This section searches 11 crystals that contain cadmium for one whose elastic constant C33 is 68.8 GPa, within 4.0 GPa. Each candidate is calculated separately with PET-OMat-S in UPET.

The candidates and their volumes per atom, taken from earlier calculations, are as follows.

| candidate | volume per atom (Å³) |
|---|---|
| MgZnCd2S4 (I-4) | 23.766 |
| MnZn2CdO4 (P3m1) | 13.962 |
| CdSnSbN (P3m1) | 25.651 |
| Be2CdHgSe4 (P3m1) | 23.370 |
| Zn2CdTeS2 (P3m1) | 25.063 |
| Cd4HgSe4S (R3m) | 29.302 |
| Zn2CdS3 (P6_3mc) | 22.112 |
| MgCdNi4O8 (I-4m2) | 10.904 |
| ZnCd3Te4 (P3m1) | 34.636 |
| Mg2Cd2TeS3 (P3m1) | 26.955 |
| MnZn3Cd2O6 (P3m1) | 14.179 |

Earlier results for crystals that contain cadmium show that a larger volume per atom mostly goes with a lower elastic constant C33. This tendency guided the choice of candidates.

For the first candidate, Zn2CdS3, the elastic constant C33 comes out as 123.2 GPa.

The value exceeds the target. The next candidate therefore has a larger volume per atom: Cd4HgSe4S, at 29.302 Å³, which gives 75.1 GPa.

This result is too high, so a crystal with a larger volume per atom is taken next: ZnCd3Te4, with 34.636 Å³. It gives 67.6 GPa.

This crystal is therefore the one sought.